This report follows a search among 11 crystals of space group P2/m. The target is a formation energy of -1.7531 eV/atom within 0.0900 eV/atom, and we calculate each candidate with PBE in Quantum ESPRESSO 7.5. The following table collects the mean nearest-neighbour distance of the candidates from earlier calculations.

| candidate | mean nearest-neighbour distance (Å) |
|---|---|
| TiMo5 | 2.708 |
| Ta3IrO8 | 2.001 |
| YSc2InN4 | 2.296 |
| AlCoCu2 | 2.475 |
| SrCaAl4Si4 | 2.632 |
| MnMo3N4 | 2.116 |
| MnFeCo2 | 2.454 |
| SrLi8CdB4O12 | 1.648 |
| Ta5W3 | 2.772 |
| Co5Ru | 2.493 |
| Sc2InBN4 | 1.765 |

Earlier results for crystals of space group P2/m show that those with a larger mean nearest-neighbour distance mostly have a higher formation energy, and this guides the choice. Our first calculation, for SrCaAl4Si4, yields a formation energy of -0.2999 eV/atom. We are above the target and move to a smaller mean nearest-neighbour distance: Ta3IrO8, at 2.001 Å, yields -2.1864 eV/atom. The linear estimate through the last two points is a mean nearest-neighbour distance of 2.146 Å. The nearest candidate still open is MnMo3N4, with 2.116 Å. The result is -0.3446 eV/atom. This report ends the search with no match. The results and the search rule narrow the mean nearest-neighbour distance of the wanted crystal to a range from 2.001 Å to 2.116 Å. The candidates we have not yet tried all lie outside that range. Of the results we have, Ta3IrO8's -2.1864 eV/atom comes closest.